Ge3Sn3N8 (Pm): the strain along [001] under uniaxial stress that gives a volume per atom of 14.957 Å³ within 0.010 Å³ is sought. Each run uses PET-OMat-S in UPET 0.3.1. The grid of settings is fixed at -2, -1, 0, +1 and +2 %, so every run has to use one of these.

The starting run, at 0 %, yields 14.860 Å³. Current result: too low. Because stretching a crystal usually gives it more volume, +1 % is the setting to try next. The run gives 14.904 Å³. Drawing a line through the last two results gives about +2.2 %. At +2 % the result is 14.950 Å³. This result is close enough to 14.957 Å³, and the search ends.